## Matching a target mean nearest-neighbour distance in MgGeN2 (R-3m) by varying the strain along [0001] under uniaxial stress

The question here is at which strain along [0001] under uniaxial stress the mean nearest-neighbour distance of MgGeN2 (R-3m) reaches 2.1019 Å, within 0.0007 Å. We answer it with PBE calculations in VASP. We were able to run the calculations at -1.6, -0.8, 0, +0.8 and +1.6 %, and at no other settings.

The first run, at 0 %, gives 2.0982 Å. Because stretching a crystal usually moves its atoms apart, a result that is too low tells us which side of the range to try next. We therefore choose +1.6 % and obtain 2.1055 Å. From a straight line through the latest two values, the target falls at roughly +0.81 %. Running the nearest setting, +0.8 %, gives 2.1018 Å. The run at +0.8 % gives 2.1018 Å, which meets the target of 2.1019 Å. In total, three runs were needed.